Which strain along [0001] under uniaxial stress gives Cu6Hg3As4S12 (R3) a volume per atom of 21.36 Å³, within 0.01 Å³? Runs with PBE in GPAW settle it. Runs are possible only at the following settings: 0, +0.5, +1 and +1.5 %.

The search starts at 0 %, with a result of 21.26 Å³.

The current value is too low. It is known that stretching a crystal usually gives it more volume. This points to +1 %, and the run there gives 21.36 Å³.

This meets the target of 21.36 Å³ within the tolerance, and the search ends after two runs.